### AlGa2InSb4 (R3m): volume per atom against strain along [0001] under uniaxial stress

Search for the strain along [0001] under uniaxial stress that brings the volume per atom of AlGa2InSb4 (R3m) to 30.79 Å³, within 0.05 Å³, using PBEsol calculations in VASP. The available settings are -3, -1.5, 0, +1.5 and +3 %. No runs are possible between or beyond them.

Run 1, at -1.5 %, gives 30.00 Å³. 0 % next, because the value is too low and stretching a crystal usually gives it more volume. Result: 30.25 Å³. The last two runs, joined by a straight line, meet the target at roughly +3.2 %. Using +3 %, the nearest available, gives 30.78 Å³. Inside the tolerance, so search finished. Total: three runs.

The runs, tabulated in the order they were performed:

```
strain (%)  volume per atom (Å³)
-1.5                       30.00
0                          30.25
3                          30.78
```